To find a crystal with a density of 3.428 g/cm³ (tolerance 0.100 g/cm³) among 10 crystals of four elements, we calculated candidates individually with PBEsol in the unnamed code. Known values of the mean atomic mass for all candidates are given in the following table.

| candidate | structure | mean atomic mass (u) |
|---|---|---|
| GaIn3SbAs3 | Amm2 | 95.09 |
| Ba2TaBiO6 | Pmm2 | 76.06 |
| MnFeNiPt5 | Immm | 143.11 |
| HfTi3Nb2N6 | P3m1 | 49.33 |
| AlGa3Sb2As2 | Cm | 78.69 |
| Cs2Ag8Te3Se3 | Pmm2 | 109.28 |
| La2NiSiS6 | P4/mmm | 55.70 |
| ZnHg4Te4Se | R3m | 145.71 |
| Al5In2AsP6 | Cm | 44.67 |
| KAg2AsO4 | I-42m | 49.22 |

Among crystals of four elements, a higher mean atomic mass has mostly gone with a higher density in earlier results. The search was guided by this relation.

We began with Ba2TaBiO6, whose density comes out as 7.273 g/cm³.

Next, Al5In2AsP6 was chosen for its lower mean atomic mass of 44.67 u, since the previous value was too high. It yields 3.362 g/cm³.

This crystal is therefore the one sought, and the search ended after two runs.